To see where the volume per atom of Co2Si (Pnma) comes to 10.62 Å³ within 0.03 Å³, I varied the biaxial strain in the plane normal to [001] and calculated each case with PBE in the unnamed plane-wave code. The settings available to me are -3.81, -0.78, 0 and +0.77 %, and nothing in between.

I started at −3.81 % and got 10.21 Å³. The last result was too low, and since stretching a crystal usually gives it more volume, 0 % was the sensible next setting. That run gave 10.64 Å³. This meets the target of 10.62 Å³ within the tolerance, and I ended the search after two runs. Interpolating between the runs, exactly 10.62 Å³ would be reached at about −0.177 %.